The biaxial strain in the (10-10) plane at which YScAl2O6 (P-3m1) attains a density of 4.25 g/cm³, within 0.01 g/cm³, is sought through calculations with PBEsol in GPAW. Values exist only at -2.4, -1.2, 0, +1.2 and +2.4 %, with no intermediate settings.

The search starts at +1.2 %, with 4.23 g/cm³. The result is too low, and because stretching a crystal usually lowers its density, the correction points toward −1.2 %. The run there gives 4.33 g/cm³. As −1.2 % and +1.2 % bracket the target, the intermediate setting 0 % is chosen, with 4.28 g/cm³. No available setting reaches the target of 4.25 g/cm³. The neighbouring settings 0 % and +1.2 % give results on either side of it, but neither lies within the tolerance. The closest is +1.2 %, with 4.23 g/cm³, and a straight line between the two results reaches the target at about +0.7 %.